The search covers 10 crystals of space group P2/m, with the aim of finding a band gap of 6.30 eV (tolerance 0.30 eV). Candidates were calculated one after another with optB88-vdW in VASP. For each candidate, the formation energy is available from earlier calculations and is given in the following table.

| candidate | formation energy (eV/atom) |
|---|---|
| GeSnS4 | −0.43 |
| GeSnSe2S2 | −0.33 |
| NiPtMo2 | 0.01 |
| Si3Ge | 0.02 |
| Fe2NiPt | −0.06 |
| NiPtRu2 | 0.11 |
| GeSnSe4 | −0.22 |
| LaLuF6 | −4.29 |
| AlNiCu2 | −0.25 |
| LuYF6 | −4.34 |

For crystals of space group P2/m, earlier results indicate that the band gap tends to be smaller when the formation energy is higher. This was used to select the next candidate. The search starts with Fe2NiPt, which gives 0.00 eV. Too low. Moving to a lower formation energy, the next candidate is LaLuF6 (−4.29 eV/atom), which yields 6.41 eV. This crystal is the one sought, and the search ends after two runs.